Which strain along a shortest lattice vector under uniaxial stress brings the ionisation energy of AgBiCl4 (single layer) to 7.398 eV, within 0.005 eV? Calculations with HSE06@PBE, done in GPAW 26.7.0, settle this. These calculations start from structures relaxed with another method, PBEsol. Only the settings 0, +1, +2 and +4 % can be computed.

First run at 0 %. Result: 7.377 eV.

Run 1 was at an end of the available range. The value was too low. The search continues on the one remaining side. Setting +2 % gives 7.419 eV.

A straight line through the last two runs reaches the target at about +1.0 %. The nearest available setting is +1 %. It gives 7.397 eV.

This lies within the tolerance. The search is complete after three runs.